We want the biaxial strain in the (001) plane at which GaAs (zinc blende) has a minimum direct gap of 1.53 eV, to within 0.01 eV. To find it we run G0W0@PBE in VASP 6.6.1 at several settings. The crystal structures were relaxed beforehand with PBEsol, not with the method used for these values. Runs are possible only at -4.5, -3, -1.5 and 0 %.

We start at 0 % and get 1.34 eV.

Because the first run already used an extreme setting and its value was too low, the search can only move in one direction. We tried -3 % next, which gives 1.49 eV.

The linear estimate from the two latest results is about -3.8 %. At -4.5 %, the nearest available setting, the result is 1.53 eV.

The result lies within the tolerance, and we stop the search at this point.